Calculations with PBE, carried out in VASP, were used to determine the biaxial strain in the (001) plane at which the mean nearest-neighbour distance of Co3O4 (Fd-3m) equals 1.8913 Å within 0.0020 Å. The search is restricted to the computed settings, namely -4.5, -3, -1.5 and 0 %.

The search begins at 0 %, where the result is 1.9269 Å. As stretching a crystal usually moves its atoms apart, and the value obtained so far was too high, the search continued with -3 %. The result was 1.9017 Å. From the last two points, a linear estimate puts the target at roughly -4.2 %. The nearest setting is -4.5 %, where the result is 1.8906 Å. As the result falls within the tolerance, the search is complete.